The strain along a shortest lattice vector under uniaxial stress at which the minimum direct gap of Ti2SeS3 (single layer) reaches 0.33 eV, within 0.02 eV, is sought by calculations with LDA in VASP 6.6.1. Calculations are available for -1, 0, +1 and +2 % only.

The first calculation, at +2 %, results in 0.61 eV.

Since the value at the extreme setting was already too high, the search is limited to the settings on one side. 0 % is tried next and gives 0.34 eV.

This result lies within the tolerance, so no further runs are made.